Calculations with PET-OMat-S in UPET are used to find which of 10 crystals of space group Pmm2 has a longitudinal speed of sound of 4.84 km/s, within 0.20 km/s. They are made for one candidate at a time. The following table gives, for each candidate, the mean nearest-neighbour distance obtained in earlier calculations.

```
candidate   mean nearest-neighbour distance (Å)
ZrWN2                                      2.22
GeSnPbC                                    2.39
CoCu2RhIr2                                 2.58
Al5GaAsP5                                  2.39
TaNb3N4                                    2.24
In4BiSbP2                                  2.70
W3Mo5N8                                    2.17
Ti2NbMoSi4                                 2.61
Co3Ni2Ru3                                  2.52
Ta2NbCrP4                                  2.46
```

The choice is guided by what earlier results show for crystals of space group Pmm2: a larger mean nearest-neighbour distance usually comes with a lower longitudinal speed of sound.

1. For Ta2NbCrP4, the first candidate, the calculation gives a longitudinal speed of sound of 6.15 km/s.
2. To bring the value down, we move to a larger mean nearest-neighbour distance and take CoCu2RhIr2, at 2.58 Å. The calculation gives 4.74 km/s.

Its result lies within the tolerance of the target, so this is the crystal sought, found after two runs.